**Tuning the density of MgSiO3 (C2/c) by biaxial strain in the (001) plane**

Calculations with PBE, done in Quantum ESPRESSO 7.5, are used to find the biaxial strain in the (001) plane at which the density of MgSiO3 (C2/c) comes to 3.083 g/cm³, within a tolerance of 0.010 g/cm³. For reference, the available settings are -3, -1.5, 0, +1.5 and +3 %, and no others.

A first run is made at 0 %. The result is 2.998 g/cm³. It is known that stretching a crystal usually lowers its density. With the current value too low, the next setting to try is -1.5 %, which yields 3.058 g/cm³. The target is still ahead in the same direction. A run at -3 % gives 3.119 g/cm³. The search ends without a match. The target of 3.083 g/cm³ lies between the results for -3 % and -1.5 %, two neighbouring settings, but neither is within the tolerance. The closest is -1.5 %, with 3.058 g/cm³. A straight line between the two results reaches the target at about -2.1 %.